Which strain along [010] under uniaxial stress gives ZrTiO4 (P2_1) a transverse strain of 0.695 %, within 0.100 %? We find out by calculation with LDA in VASP. Runs are available only at -3, -1.5, +1.5 and +3 %.

First run: at +3 %, the result is -1.282 %.

So far the value is too low. We know that a crystal that is stretched in one direction usually shrinks across it. The search therefore moves to -1.5 %. The result is 0.723 %. This meets the target within the tolerance. The search took two runs.